## Locating a crystal with a specified Young's modulus among crystals that contain sulfur

To find a crystal among 14 crystals that contain sulfur with a Young's modulus of 52 GPa, within 3 GPa, the candidates were calculated one by one with PBE, using VASP.

Earlier calculations had provided the mean nearest-neighbour distance for every candidate. These values are given in the following table.

| candidate | mean nearest-neighbour distance (Å) |
|---|---|
| Li2AlBS4 (I-4) | 2.114 |
| MgS (wurtzite) | 2.463 |
| Na3SI (Pm-3m) | 2.880 |
| KBiS2 (R-3m) | 2.959 |
| Zn3HgSeS3 (P3m1) | 2.404 |
| Al2SeS (Pmn2_1) | 2.384 |
| Ca2SeS (P-6m2) | 2.846 |
| Be3HgS4 (P3m1) | 2.150 |
| NaLi2AgS2 (P-4m2) | 2.633 |
| Zn2BeHgS4 (P3m1) | 2.290 |
| AlInS3 (P6_3/mmc) | 2.442 |
| K4SnS4 (P-43m) | 2.793 |
| Zn2CdS3 (P3m1) | 2.387 |
| TiMoCS (P-6m2) | 2.246 |

For crystals that contain sulfur, a larger mean nearest-neighbour distance had mostly coincided with a lower Young's modulus in earlier results, so candidates were selected with this in mind.

For the first candidate, Ca2SeS, the calculation gave a Young's modulus of 35 GPa. To bring the value up, the search moved to a smaller mean nearest-neighbour distance: NaLi2AgS2, with 2.633 Å, gave 39 GPa. As the result lay below the target, MgS was taken next for its smaller mean nearest-neighbour distance of 2.463 Å, and it gave 53 GPa. With this result the crystal being looked for had been found, after three runs.